This search looks for the strain along [100] under uniaxial stress that gives Ag2S (Cmcm) a density of 7.149 g/cm³, within 0.010 g/cm³. Each run is a calculation with PBEsol in VASP. Runs were possible at a fixed set of values, namely -3, -1.5, 0, +1.5 and +3 %.

We start at 0 %. The result is 7.085 g/cm³. This falls short of the target. With only one run, the right direction is unknown. A second run at -1.5 % gives 6.984 g/cm³. The last two runs define a straight line. It hits the target at roughly +1.0 %. At +1.5 %, the nearest setting, the value is 7.142 g/cm³. The value falls within the tolerance. With three runs, the search is complete.